This record follows a search through 8 crystals of space group P-6 for a net spin moment per atom of 0.535 μB, within 0.030 μB. Each candidate is calculated in turn with PBE+U, using VASP 6.6.1. Earlier calculations give the volume per atom for every candidate, as shown in the following table.

<table>
<tr><th>candidate</th><th>volume per atom (Å³)</th></tr>
<tr><td>Eu2Co3Cu9As7</td><td>15.35</td></tr>
<tr><td>Eu2Fe12As4P3</td><td>13.60</td></tr>
<tr><td>EuScCu12As7</td><td>15.91</td></tr>
<tr><td>Eu2Mn12P7</td><td>13.18</td></tr>
<tr><td>Eu2Os12As7</td><td>16.38</td></tr>
<tr><td>Eu2Ni12P7</td><td>12.75</td></tr>
<tr><td>Gd2Mn9Cr3As7</td><td>14.93</td></tr>
<tr><td>BaCa2V6O12</td><td>11.64</td></tr>
</table>

In earlier results for crystals of space group P-6, the net spin moment per atom was mostly larger when the volume per atom was larger. The next candidate is chosen with this in mind.

1. Starting with Eu2Co3Cu9As7, we obtain 0.690 μB.
2. The value is too high, which points to a smaller volume per atom. The next choice, Gd2Mn9Cr3As7 at 14.93 Å³, yields 0.547 μB.

This is the crystal we were looking for, and the search ends here.